The question addressed by these PET-MAD-S 1.6 calculations in UPET 0.3.1 is at which biaxial strain in the (0001) plane the volume per atom of LaLuAl2O6 (R32) equals 10.54 Å³, within a tolerance of 0.04 Å³. Runs can be performed at -2.4, -1.2, 0, +1.2 and +2.4 %, and at no settings in between.

The search begins at 0 %, with a result of 10.41 Å³. At this point the result is too low. It is known that stretching a crystal usually gives it more volume. This points the search toward +1.2 %, where the value is 10.61 Å³. Both neighbouring settings, 0 % and +1.2 %, miss the tolerance, although the target of 10.54 Å³ lies between their results. The search therefore reports +1.2 % as the closest, with 10.61 Å³. Interpolating linearly between the two results gives an estimate of about +0.8 %.